## Which of the crystals of space group I-42m has the wanted band gap

Here, 10 crystals of space group I-42m are candidates, and the task is to find one whose band gap is 2.4 eV, within 0.1 eV. Band gap is calculated for each in turn with rSCAN in VASP 6.6.1. PBE was used beforehand to relax the crystal structures.

The table lists the mean atomic mass of each candidate, which is already known.

```
candidate   mean atomic mass (u)
NaMn2InTe4                 94.76
Mn2InAgTe4                105.37
Zr2HfNbO8                  48.49
Mn2InCuTe4                 99.83
NaScTi2O6                  25.97
NaLaTi2O6                  35.36
Na3NbO8                    24.16
LiMn2InTe4                 92.75
MnCu2SnS4                  53.62
NaScHf2O6                  52.09
```

For crystals of space group I-42m, earlier results indicate that the band gap is mostly smaller where the mean atomic mass is higher, which informs the choice of candidate.

The search begins with LiMn2InTe4, which gives 1.6 eV. Since the result is too low, MnCu2SnS4 is chosen for its lower mean atomic mass (53.62 u). It gives 0.0 eV. Against the rule of thumb, MnCu2SnS4 lies further from the target, which shows that mean atomic mass alone does not decide. The search continues. Since the result is too low, Na3NbO8 is chosen for its lower mean atomic mass (24.16 u). It gives 3.2 eV. The last two results, joined by a straight line, suggest a mean atomic mass near 31.53 u. Next is NaLaTi2O6 (35.36 u), the closest remaining, with 2.4 eV. The search is complete, since this crystal's result is within the tolerance.